Suppose we need the density of Y2GaInS6 (P-6m2) to be 4.174 g/cm³, to within 0.010 g/cm³. At which pressure does that happen? Calculations with PBEsol in GPAW can tell us. You cannot pick any value you like here. Runs are possible at 0, 1.5, 3, 4.5 and 6 GPa, and at no other settings.

Our first try is at 3 GPa, and it gives 4.106 g/cm³.

So far the value is too low. Since pressure raises the density, the next setting should lie on the side this points to, so we try 6 GPa. It gives 4.235 g/cm³.

Next, we draw a straight line through the last two points. It meets the target near 4.6 GPa, so we run at 4.5 GPa, the closest setting, and get 4.172 g/cm³.

This result is close enough to the target of 4.174 g/cm³, and the search stops here after three runs.